Question: at which share of Ge replaced by Si does the volume per atom of Ni2PdPtGe4 (Pm) reach 15.31 Å³, within 0.09 Å³? I answer it with MACE-MPA-0 calculations in MACE 0.3.16. Runs are possible at 0, 25, 50, 75 and 100 % only, so I have to work with those points.

At 75 % the first run gives 13.89 Å³.

Too low. With a single run I cannot tell the direction, so I make a second run at 100 %, which gives 13.54 Å³.

Wrong direction. Next run at 25 %, on the other side: 14.83 Å³.

Closer, but not there yet. I go on to 0 %, which gives 15.26 Å³.

This is close enough to 15.31 Å³, and the search ends.